Identification of a crystal of prescribed elastic constant C13 among crystals of space group R3m that contain lead

Among 9 crystals of space group R3m that contain lead, the one with an elastic constant C13 of 42 GPa, within 1 GPa, was sought. The elastic constant C13 was calculated for one candidate at a time with SevenNet-0 in SevenNet.

Values of the volume per atom, obtained in earlier calculations, are available for all candidates and are listed below.

| candidate | volume per atom (Å³) |
|---|---|
| Pb2ClF3 | 21.7 |
| GeSnPb6C6 | 20.2 |
| CdPbTeSe | 29.1 |
| HfTiPb2O6 | 13.7 |
| ZrHfPb2O6 | 15.0 |
| CdPbSeS | 25.2 |
| Si2Sn2Pb | 30.7 |
| Ge9Pb | 25.8 |
| MgPbSeS | 23.8 |

In the search, use was made of the tendency, seen in earlier results for crystals of space group R3m that contain lead, of a larger volume per atom to go mostly with a lower elastic constant C13.

The search was begun with GeSnPb6C6, for which 60 GPa was obtained. A crystal with a larger volume per atom was needed after this high value, and Ge9Pb, at 25.8 Å³, was calculated, giving 35 GPa. According to a linear estimate, a volume per atom of about 24.2 Å³ is required. The nearest candidate left is MgPbSeS, at 23.8 Å³, which gave 45 GPa. A straight line through the last two results indicates a volume per atom near 24.4 Å³. Among those left, CdPbSeS (25.2 Å³) is nearest and gave 44 GPa. The search was concluded without a match. On the basis of the results obtained and the rule by which the search was guided, the sought crystal would be expected to have a volume per atom between 25.2 Å³ and 25.8 Å³, but none of the remaining untried candidates falls in that range. The closest value found was that of CdPbSeS, at 44 GPa.